Question: at which strain along [100] under uniaxial stress does the mean nearest-neighbour distance of LiAg3Pd2H4 (Amm2) come to 1.8187 Å, within 0.0003 Å? I answer it with r2SCAN calculations in VASP. The available settings are -1, 0, +1 and +2 %, and nothing in between.

Starting point 0 %. Result: 1.8178 Å.

Below the target. To find the direction, I add a run at −1 %. It gives 1.8186 Å.

This result is within the tolerance, so no further runs are needed.